This search covers 13 crystals of space group P3m1 that contain nitrogen. The aim is an effective hole mass of 0.79 mₑ, within 0.02 mₑ, calculated with PBE in VASP 6.6.1, one crystal after another. For each candidate, the minimum direct gap is already known from earlier calculations. The table collects these values.

| candidate | minimum direct gap (eV) |
|---|---|
| Sc2GaInN4 | 1.3 |
| Y3Sc2GaN6 | 1.0 |
| Al4GaInN6 | 1.3 |
| Al5Ga2BN8 | 2.9 |
| ScAlGa2N4 | 2.4 |
| ScAl2Ga3N6 | 2.4 |
| Al2Ga3In3N8 | 0.5 |
| YGaBN3 | 1.3 |
| Sc3In3B2N8 | 0.4 |
| Al5InN6 | 1.4 |
| Sc2Al5BN8 | 2.7 |
| GaB2PN2 | 1.1 |
| Al2InB3N6 | 0.7 |

Among crystals of space group P3m1 that contain nitrogen, a larger minimum direct gap mostly goes with a larger effective hole mass, according to earlier results. The search uses this to pick candidates. Al2Ga3In3N8 goes first, with an effective hole mass of 0.37 mₑ. Since the value is too low, we try Al5InN6, which has a larger minimum direct gap (1.4 eV). Result: 0.79 mₑ. That matches 0.79 mₑ, and the search ends with this crystal after two runs.